We want to know the thickness of a film with (10-10) faces at which MgSe (wurtzite) has a minimum direct gap of 2.759 eV, to within 0.009 eV. The runs below were done with RPBE+D3 in GPAW 26.7.0. The structures used here are not relaxed with the same method. They were relaxed earlier with PBEsol. Keep in mind that runs exist for 7.3, 11, 14.6 and 18.3 Å only.

The search begins with a run at 7.3 Å. The result is 2.875 eV. The first run was made at an extreme setting, and the result was above the target. Only one side of the range is left to try. With 14.6 Å the value is 2.711 eV. The target is now bracketed by 7.3 Å and 14.6 Å. We continue at 11 Å, between these two, which gives 2.754 eV. With this result the target of 2.759 eV is met, and the search ends.